The question is which pressure brings the lattice parameter a of GeSn2C (P-4m2) to 3.8476 Å, within 0.0040 Å. It is answered with PET-OMAD-S in UPET. Values are available at 0, 1.5, 3 and 6 GPa. Other settings have no entries.

The first run, at 0 GPa, gives 3.8728 Å. The current value is too high. The next setting is 1.5 GPa, because pressure usually shortens the lattice parameters. The result is 3.8462 Å. The target is met within the tolerance. The search ends after two runs.